Using PET-MAD-S 1.6 in UPET, candidates among 15 crystals that contain tungsten are calculated one by one until one has a transverse speed of sound within 0.1 km/s of 2.1 km/s.

Known in advance is the mean atomic mass of every candidate:

| candidate | structure | mean atomic mass (u) |
|---|---|---|
| Ti2VWSi8 | C222 | 46.3 |
| HfNbW4C6 | P3m1 | 89.9 |
| Cu2WSnO6 | R-3 | 52.6 |
| WMo2O9 | Cmmm | 43.3 |
| Nb3W5 | Im-3m | 149.7 |
| WMo3N4 | C2/m | 66.0 |
| Nb3W2 | Fmmm | 129.3 |
| Ta3WC4 | R-3m | 96.8 |
| TaWMo2 | Heusler | 139.2 |
| NbAl6W | P4/mmm | 54.8 |
| TiW2MoGe8 | Pm | 91.0 |
| TaWSi4 | C2/m | 79.5 |
| WMoSi2Ge2 | Amm2 | 80.2 |
| TiWMoSnS8 | P-1 | 58.6 |
| WAs2 | Pa-3 | 111.2 |

To choose the next candidate, use the trend seen earlier for crystals that contain tungsten: those with a higher mean atomic mass mostly have a lower transverse speed of sound. For Cu2WSnO6, the first candidate, the calculation gives 3.2 km/s. To bring the value down, HfNbW4C6 is taken next, since its mean atomic mass is higher (89.9 u). The result is 3.1 km/s. Since the value is too high, the search moves to a higher mean atomic mass. The choice is Nb3W2 (129.3 u), which gives 2.1 km/s. Match found. The search is complete after three runs.